Find, with rev-vdW-DF2 in VASP, the biaxial strain in the (0001) plane that gives TaNbTe4 (P-6m2) a volume per atom of 27.10 Å³ within 0.08 Å³. Runs can be made at -2, -1, 0, +1 and +2 % only.

Start at 0 %, which gives 26.88 Å³. Because stretching a crystal usually gives it more volume, a value that is too low calls for +2 %. Result: 27.71 Å³. The last two runs, joined by a straight line, point to about +0.5 %. At +1 %, the closest available, the result is 27.30 Å³. Result: no setting found. 27.10 Å³ falls between the values for 0 % and +1 %. Closest: +1 % (27.30 Å³). Straight-line estimate: about +0.5 %.